There are 12 crystals that contain zinc to choose from, and the aim is a minimum optical phonon frequency of 18.19 cm⁻¹, within 3.00 cm⁻¹. Each candidate's minimum optical phonon frequency is computed separately at the PBEsol level in the unnamed code. Previous calculations provide the volume per atom for all of the candidates. These values are given below.

<table>
<tr><th>candidate</th><th>volume per atom (Å³)</th></tr>
<tr><td>La2ZnSiO6 (R-3)</td><td>11.120</td></tr>
<tr><td>ZnAlAsS (R3m)</td><td>21.055</td></tr>
<tr><td>NbZn2 (cubic Laves)</td><td>14.444</td></tr>
<tr><td>MgZnCd2S4 (Pm)</td><td>22.742</td></tr>
<tr><td>NaScZn4P4 (P2/m)</td><td>17.319</td></tr>
<tr><td>BaZnPdSb2 (P4/nmm)</td><td>24.383</td></tr>
<tr><td>Zn3HgTe4 (P6_3mc)</td><td>29.409</td></tr>
<tr><td>SrZnAu5 (I-4m2)</td><td>19.062</td></tr>
<tr><td>Ba2ZnMoO6 (Fm-3m)</td><td>13.089</td></tr>
<tr><td>Zn2SiGeSb4 (I-4)</td><td>27.550</td></tr>
<tr><td>Ba3ZnO (Pm-3m)</td><td>30.965</td></tr>
<tr><td>ZnHg3Te4 (P-43m)</td><td>32.734</td></tr>
</table>

Which candidate to try is decided with reference to crystals that contain zinc, for which earlier work shows that a larger volume per atom is mostly accompanied by a lower minimum optical phonon frequency. The first candidate is ZnAlAsS, whose minimum optical phonon frequency comes out at 68.76 cm⁻¹. This is too high, so a crystal with a larger volume per atom is taken next: ZnHg3Te4, whose volume per atom is 32.734 Å³. It gives 19.24 cm⁻¹. This is the crystal that was sought, and the search ends after two runs.